The maximum zone-centre phonon frequency without LO shift of 15 crystals that contain barium is calculated one candidate after another with LDA in the unnamed plane-wave code, until one is within 20.00 cm⁻¹ of 734.30 cm⁻¹.

Values of the mean nearest-neighbour distance from earlier calculations are available for the candidates and are summarised below.

| candidate | mean nearest-neighbour distance (Å) |
|---|---|
| Ba2TaBiO6 (I4/m) | 2.1564 |
| Ba3GeO5 (I4/mcm) | 2.1574 |
| BaSnO3 (cubic perovskite) | 2.2104 |
| Ba2Cl2O (Ibam) | 2.7056 |
| Ba2CuHgO4 (P4/mmm) | 2.1116 |
| Ba3TiO5 (I4/mcm) | 2.1902 |
| BaGe (Cmcm) | 2.9672 |
| BaBiAsO6 (P312) | 1.9634 |
| BaZrO3 (cubic perovskite) | 2.2454 |
| Ba3VO5 (I4/mcm) | 2.1677 |
| BaSeS (Cc) | 2.5595 |
| Ba3HfO5 (I4/mcm) | 2.2566 |
| BaZrS3 (P6_3/mmc) | 2.6875 |
| Ba2HfTiO6 (Fm-3m) | 2.1474 |
| Ba2IrO4 (I4/mmm) | 2.1677 |

The choice was guided by earlier results for crystals that contain barium, in which a larger mean nearest-neighbour distance mostly comes with a lower maximum zone-centre phonon frequency without LO shift.

1. Starting with BaZrS3, the calculated maximum zone-centre phonon frequency without LO shift is 380.12 cm⁻¹.
2. The value is below the target, and Ba3GeO5, with a smaller mean nearest-neighbour distance of 2.1574 Å, is tried next. It gives 750.26 cm⁻¹.

Since the result agrees with 734.30 cm⁻¹, this crystal is the one that was looked for.